Using Quantum ESPRESSO 7.5 and PBEsol, we look for the biaxial strain in the (111) plane at which the calculated minimum optical phonon frequency of C (diamond) equals 1315.6 cm⁻¹, allowing a deviation of 1.0 cm⁻¹. You are limited to the settings -1, -0.5, +0.5 and +1 %, and no runs can be made at values in between.

We begin with a run at +1 %, which gives 1275.9 cm⁻¹. Run one took an extreme setting and fell short. Settings on one side are all that is left. Trying -0.5 % gives 1312.7 cm⁻¹.

The result improved but did not reach the target, so we continue to -1 %, where the calculation gives 1315.8 cm⁻¹. Since the value now falls within the tolerance, no further runs are needed, and the search finishes after three runs. Interpolated between the runs, the setting for exactly 1315.6 cm⁻¹ comes out at around -0.968 %.